How the strain along [0001] under uniaxial stress sets the density of CdSe (wurtzite)

We set out to find which strain along [0001] under uniaxial stress gives CdSe (wurtzite) a density of 5.704 g/cm³, within 0.006 g/cm³, by calculating with PBEsol in GPAW. Only certain settings are open to the calculations here, namely -3, -1.5, 0, +1.5 and +3 %.

We begin at 0 %, which yields 5.672 g/cm³. At this point the value is too low. It is well established that stretching a crystal usually lowers its density, so -3 % is the sensible next step. It gives 5.734 g/cm³. Drawing a straight line through the two most recent results puts the target near -1.5 %. We run at -1.5 %, the closest setting on offer, and get 5.703 g/cm³. That is within the tolerance, so the search stops here.